# Locating a chosen minimum direct gap among crystals that contain chlorine

Among 11 crystals that contain chlorine, we look for one whose minimum direct gap comes to 9.8 eV, allowing 0.3 eV. The minimum direct gap is obtained with GLLB-SC in GPAW 26.7.0, candidate by candidate. Before these calculations, all structures were relaxed with r2SCAN. The table below lists the mean atomic mass of each candidate, which is already known.

| candidate | mean atomic mass (u) |
|---|---|
| Sr2Cl2O (Cmmm) | 52.43 |
| Cs2AgSbCl6 (Fm-3m) | 70.81 |
| BaCl2 (fluorite) | 69.41 |
| CsCu2Cl3 (Cmcm) | 61.06 |
| KCl (CsCl type) | 37.27 |
| Cd4P6ICl (C2) | 66.49 |
| CsMgCl3 (P6_3/mmc) | 52.71 |
| Cs2LiInCl6 (R-3m) | 60.03 |
| KAs4ClO6 (P6/mmm) | 39.19 |
| InCl (Cmcm) | 75.13 |
| K3ScCl6 (Fm-3m) | 37.50 |

Within crystals that contain chlorine, earlier results show the minimum direct gap mostly falling as the mean atomic mass rises, so that a higher mean atomic mass points to a smaller minimum direct gap. This guides the selection. A first calculation, for K3ScCl6, yields a minimum direct gap of 7.1 eV. Since the value falls short of the target, the search moves to KCl, whose mean atomic mass of 37.27 u is lower. Its result is 9.5 eV. Here the target of 9.8 eV is met, and the crystal in question has been found after two runs.